The biaxial strain in the (001) plane at which W (bcc) attains an in-plane stress of 7.9 GPa, within 2.0 GPa, is sought through calculations with spline MEAM in LAMMPS 22 Jul 2025. The runs are restricted to -3, -1.5, +1.5 and +3 %.

Initially, at -3 %, the value is -18.7 GPa.

The value so far is too low. Since more stretching needs more tensile stress, the next run uses +1.5 %, which gives 7.9 GPa. This meets the target within the tolerance and concludes the search.